Solving for biaxial strain in the (001) plane at a prescribed volume per atom of BiSbTe2Se (Cm)

The biaxial strain in the (001) plane is sought at which the volume per atom of BiSbTe2Se (Cm) comes to 31.9 Å³, within 0.1 Å³. The volume per atom is calculated with PET-OMat-S+D3(BJ) in UPET. The admissible settings are 0, +1.5, +3 and +4.5 %, and no others.

First result, at 0 %, is 31.0 Å³. It is known that stretching a crystal usually gives it more volume. With the value too low, the search moves to +3 %, which gives 31.9 Å³. The result lies within the tolerance around the target 31.9 Å³. The search stops after two runs.